Here is how I searched 14 crystals that contain germanium for a band gap of 0.79 eV, within 0.09 eV. The runs used PBEsol in CP2K, one candidate at a time.

The mean atomic mass is already known for every candidate. Here it is:

```
candidate    structure  mean atomic mass (u)
Mn2GeB          Pmn2_1                 48.33
Ge2SnPb          P-4m2                117.79
W5Si6Ge4            Cm                 91.88
Ti4Ni3PtGe4      P-43m                 71.10
KLiGe2            Imm2                 47.82
CdGeO3            R-3c                 46.61
In2SiGeO7           Cm                 40.21
SiGe              Pmma                 50.36
Li3ZnPt3Ge        Pmm2                 93.01
SiGe5SnC5           Pm                 47.50
SrAl2Ge2O8         P-3                 31.91
Si5Ge            P-6m2                 35.51
Si2GeS6           C222                 35.68
GeSb2Te4         I-4m2                118.08
```

Among crystals that contain germanium, a higher mean atomic mass mostly goes with a smaller band gap. That guides the choice here. First up was W5Si6Ge4. The result was 0.00 eV. The value was too low, so the next candidate needed a lower mean atomic mass. Ti4Ni3PtGe4 has 71.10 u. Its result was 0.35 eV. A linear estimate from the last two results points to a mean atomic mass near 44.98 u. The closest remaining candidate is CdGeO3 (46.61 u). The result was 0.73 eV. That matches 0.79 eV within the tolerance. This is the one. It took three runs.